Which of 9 crystals of four elements has a formation energy of -2.324 eV/atom, within 0.090 eV/atom? To answer this, PBE calculations in VASP 6.6.1 were run for one candidate at a time. Each candidate's mean atomic mass was available in advance and is tabulated here.

```json
[
  {"candidate": "HoSc3V4Si4 (Pm)", "mean atomic mass (u)": 51},
  {"candidate": "NaLiSeS (P3m1)", "mean atomic mass (u)": 35},
  {"candidate": "Nd4Ho8Mn5Bi (Immm)", "mean atomic mass (u)": 132},
  {"candidate": "Co2NiAuAs2 (P-62m)", "mean atomic mass (u)": 87},
  {"candidate": "Lu2ZrCoO6 (Fm-3m)", "mean atomic mass (u)": 60},
  {"candidate": "Sr2Li2Mg2O5 (P-3m1)", "mean atomic mass (u)": 29},
  {"candidate": "MnFeNi9Pt (P4mm)", "mean atomic mass (u)": 70},
  {"candidate": "LuScAsP (I-4m2)", "mean atomic mass (u)": 81},
  {"candidate": "ZrTa3Nb4N8 (P3m1)", "mean atomic mass (u)": 70}
]
```

Among crystals of four elements, a higher mean atomic mass had mostly gone with a higher formation energy in earlier results. The search used this as a guide, within crystals of four elements only.

The first candidate was LuScAsP, with a calculated formation energy of -1.461 eV/atom.

Since the value exceeded the target, HoSc3V4Si4 was chosen for its lower mean atomic mass of 51 u. Its result was -0.547 eV/atom.

For HoSc3V4Si4, the value went the wrong way despite the rule of thumb. The mean atomic mass alone did not decide the outcome, and the search went on. Since the value exceeded the target, Sr2Li2Mg2O5 was chosen for its lower mean atomic mass of 29 u. Its result was -2.347 eV/atom.

This was the crystal sought, and the search for -2.324 eV/atom ended after three runs.